At which biaxial strain in its plane does the maximum atomic spin moment of VPBr (single layer) come to 0.25 μB, within 0.01 μB? We answer this with PBE calculations in FLEUR. Prior to these calculations, the structures were relaxed with PBEsol. Calculations are available only at -1, 0, +1 and +2 %.

The first run, at 0 %, gives 0.23 μB. Since the result falls short of the target and the direction of change is not yet known, a second run follows at +1 %, yielding 0.19 μB. We reverse direction to −1 %, since the previous step led away from the target. This gives 0.26 μB. The result meets the target of 0.25 μB within the tolerance, ending the search after three runs. An interpolation between the runs puts the setting for exactly 0.25 μB at about −0.67 %.